This search looks for the biaxial strain in the (001) plane that gives ScTaO4 (Cmmm) a volume per atom of 11.763 Å³, within 0.030 Å³. All runs use MACE-MPA-0+D3(BJ) in MACE. Runs can only be done at the following settings: -1.6, -0.8, 0, +0.8 and +1.6 %.

At 0 %, the first calculation gives 11.970 Å³. Given that stretching a crystal usually gives it more volume, and with the last value too high, the search moves on to -0.8 %. That run gives 11.835 Å³. A linear estimate based on the last two runs lands at about -1.23 %. The run at the nearest setting, -1.6 %, gives 11.703 Å³. Between the neighbouring settings -1.6 % and -0.8 %, the result passes 11.763 Å³, but neither run is close enough to count. The best we have is -1.6 %, with 11.703 Å³. If the result changed linearly between the two, the target would be reached at about -1.24 %.